### Search over biaxial strain in the (001) plane for a target in-plane stress in SnSe (rock salt)

Using r2SCAN in VASP, the biaxial strain in the (001) plane is varied until the in-plane stress of SnSe (rock salt) lies within 0.30 GPa of 2.73 GPa. Runs are possible at -2, -1, +1 and +2 % only, so the answer has to be one of these settings.

At +1 %, the first run yields 1.39 GPa. With the value too low, the choice of the next setting follows from the fact that more stretching needs more tensile stress. It is +2 %, with a result of 2.61 GPa. This is within the tolerance, and the search ends after two runs.